# Which of the crystals that contain calcium has the wanted volume per atom

Which of 9 crystals that contain calcium has a volume per atom of 10.87 Å³, within 0.80 Å³? We calculate the volume per atom for one candidate at a time, using PBE in VASP. The table below gives the known mean atomic mass of every candidate.

| candidate | structure | mean atomic mass (u) |
|---|---|---|
| Ca6Ge2SO | Fm-3m | 43.4 |
| CaBeCoGe2 | P4/nmm | 50.7 |
| BaCaTi2O6 | Amm2 | 36.9 |
| CaMg2Bi2 | P-3m1 | 101.3 |
| SrCaV2O6 | P4/mmm | 32.6 |
| Ca6AlAu | C2/m | 58.1 |
| CaCu3Ru4O12 | Im-3 | 41.3 |
| Ca3Co6NiB2 | R-3m | 46.2 |
| CaMn2Zn3 | P6/mmm | 57.7 |

The choice was guided by earlier results for crystals that contain calcium. In that group, those with a higher mean atomic mass mostly have a larger volume per atom.

The first candidate is Ca6Ge2SO. Its volume per atom comes out as 24.89 Å³. That value is too high. We move to a lower mean atomic mass and take BaCaTi2O6, whose mean atomic mass is 36.9 u. The result is 12.70 Å³. A straight line through the last two results puts the target at a mean atomic mass of about 35.9 u. Of the crystals left, SrCaV2O6 comes closest, at 32.6 u. It gives 11.28 Å³. It meets the target within the tolerance. The search needed three runs to find this crystal.